## Finding the pressure that gives BN (wurtzite) a chosen minimum direct gap

Calculations with B3LYP in VASP 6.6.1 locate the pressure at which the minimum direct gap of BN (wurtzite) comes to 10.505 eV, accepting a deviation of 0.006 eV. All crystal structures are relaxed beforehand with PBE. We compute this quantity only at 0, 2, 4 and 8 GPa.

Starting at 0 GPa, we obtain a value of 10.393 eV. The search starts at one end of the range, where the value turns out too low. The remaining settings all lie on one side, and the run with 4 GPa returns 10.450 eV. A linear estimate from the last two runs puts the target near 7.9 GPa, so we run at 8 GPa, the closest available setting, and obtain 10.505 eV. This result lies within the tolerance, and the search ends.